Our search covers 12 crystals of four elements. The target is a Debye temperature of 405.66 K with a tolerance of 10.00 K. Each step is one calculation with MACE-MPA-0 in MACE 0.3.16. The mean atomic mass of every candidate is known beforehand and is shown below.

```
candidate          mean atomic mass (u)
HfNb2CN2 (P3m1)                   67.39
Ba2HfNbO6 (Fm-3m)                 64.21
MgZnCd2O4 (Cm)                    47.31
NaLiNi2O4 (P2/m)                  26.41
Mn2AlGaPb2 (P4mm)                103.50
Ta2Nb3C2N3 (Amm2)                 70.67
ZnCdC2O6 (R32)                    29.78
Al3Ga2AsP4 (R3m)                  41.92
Ti2TaNbCo8 (R3m)                  70.09
NiPd3Pt2Si3 (Pm)                  94.71
YScGaN3 (P3m1)                    40.93
ZrHfSiB (P4/mmm)                  77.15
```

Among crystals of four elements, a higher mean atomic mass has mostly gone with a lower Debye temperature in earlier results. This helps us decide which candidate to try. First in line is ZnCdC2O6. The calculated Debye temperature is 439.16 K. We are above the target, so the next crystal should have a higher mean atomic mass. YScGaN3 fits, with 40.93 u, and gives 536.90 K. For YScGaN3 the value went the wrong way, although the rule of thumb said otherwise. The mean atomic mass alone does not decide the outcome, and we continue. We are above the target, so the next crystal should have a higher mean atomic mass. HfNb2CN2 fits, with 67.39 u, and gives 529.16 K. The value is above the target. We therefore choose Mn2AlGaPb2, which has a higher mean atomic mass of 103.50 u, and obtain 189.65 K. Drawing a straight line through the last two results, we expect the target near a mean atomic mass of 80.53 u. The closest remaining candidate is ZrHfSiB at 77.15 u, and it gives 403.04 K. The calculation for ZrHfSiB gives 403.04 K, which is close enough. This is the answer.